### Finding the pressure that gives Sr2HfRuO6 (P4/mmm) its target lattice parameter a

This part of the work searches over pressure for Sr2HfRuO6 (P4/mmm) until its lattice parameter a matches 4.026 Å to within 0.004 Å, using SevenNet-0 calculations in SevenNet. The available settings are 0, 2.5, 5 and 10 GPa, and nothing in between can be run.

Starting from 0 GPa, we get 4.072 Å.

Our current value is too high, and pressure usually shortens the lattice parameters. That tells us which side to search, so the next setting was 5 GPa, giving 4.029 Å. At 5 GPa we get 4.029 Å, close enough to 4.026 Å, and the search ends after two runs.